**Which of the crystals that contain nitrogen has the required formation energy?**

Here we search 10 crystals that contain nitrogen for a formation energy of -0.58 eV/atom, allowing 0.04 eV/atom either way. Every calculation is an HSE06 run in VASP 6.6.1, made for one candidate before moving on.

The following table lists the mean nearest-neighbour distance of the candidates, as found in earlier calculations.

```
candidate   structure  mean nearest-neighbour distance (Å)
GaBN2           P-4m2                                1.702
BaNbNO2          P4mm                                2.089
Hf3Si3N8           C2                                1.791
Al5Ga3P4N4         P1                                2.030
Ca2HgC3N6        C2/m                                1.534
Sc3Ga5N8        I-4m2                                1.987
ScGaN2           R-3m                                2.166
Na4P3C4N         Amm2                                1.838
Sc3Al4GaN8         Cm                                1.930
MgCN2           I-42d                                1.427
```

Previous results for crystals that contain nitrogen suggest that a larger mean nearest-neighbour distance generally accompanies a lower formation energy. The choice of candidate is guided by this.

1. Starting with ScGaN2, the calculation gives -1.09 eV/atom.
2. That is too low, so we turn to a crystal with a smaller mean nearest-neighbour distance: Sc3Ga5N8, whose mean nearest-neighbour distance is 1.987 Å. It gives -0.96 eV/atom.
3. A straight line through the last two results puts the target at a mean nearest-neighbour distance of about 1.464 Å. Of the candidates left, MgCN2 (1.427 Å) comes nearest, and it gives -0.61 eV/atom.

This crystal is therefore the one we wanted, found after three runs.